At what strain along [001] under uniaxial stress does SiGeO4 (C222_1) reach a density of 3.142 g/cm³, to within 0.004 g/cm³? Calculations with PBEsol in VASP 6.6.1 answer this. The runs are restricted to -1, 0, +1 and +2 %. No other settings can be used.

The search begins with a run at 0 %, giving 3.114 g/cm³. As stretching a crystal usually lowers its density, and the result so far is too low, -1 % is tried next. It yields 3.143 g/cm³. This meets the target of 3.142 g/cm³ within the tolerance, so no further runs are needed.